### Share of S replaced by Se required for a target mean nearest-neighbour distance in Sb2S3 (R-3m)

Calculations with PBEsol+D3 in SIESTA determine the share of S replaced by Se at which Sb2S3 (R-3m) has a mean nearest-neighbour distance of 2.7278 Å, to within 0.0030 Å. Runs are available only at 0, 16.7, 50, 83.3 and 100 %.

The first run, at 50 %, gives 2.7483 Å. Since the value is too high and a single run gives no direction, the next run is at 0 %. Result: 2.7198 Å. From a straight line through the two latest results, the target is expected near 14 %. At 16.7 %, the nearest setting available, the result is 2.7264 Å. The result lies within tolerance. Total: three runs.